Among 9 crystals that contain aluminium, one with a band gap of 1.590 eV is sought. The tolerance is 0.100 eV. Candidates are calculated one after the other with HSE06+D3(BJ)-ATM in the unnamed plane-wave code. The crystal structures were relaxed beforehand with r2SCAN. The mean atomic mass of every candidate is already known. It is listed below.

| candidate | mean atomic mass (u) |
|---|---|
| GaAl3N4 (Pm) | 26 |
| Ga3AlAs4 (P-43m) | 67 |
| AlGaIn2AsP3 (Cm) | 62 |
| AlGaIn2Sb3As (Cm) | 96 |
| Al5InAs6 (Pmm2) | 58 |
| NaMgAlO3 (C2/c) | 20 |
| Al10GaInAs12 (Amm2) | 56 |
| Al5GaAs6 (Pmm2) | 55 |
| Y2Sc3Al2InN8 (Pmm2) | 37 |

Among crystals that contain aluminium, a higher mean atomic mass mostly goes with a smaller band gap. Earlier results show this. The choice of candidate follows from it.

A first calculation for NaMgAlO3 gives 4.265 eV.

The result is above the target. So a crystal with a higher mean atomic mass comes next: Ga3AlAs4, at 67 u. It yields 1.640 eV.

That is the crystal looked for. No further candidates are needed.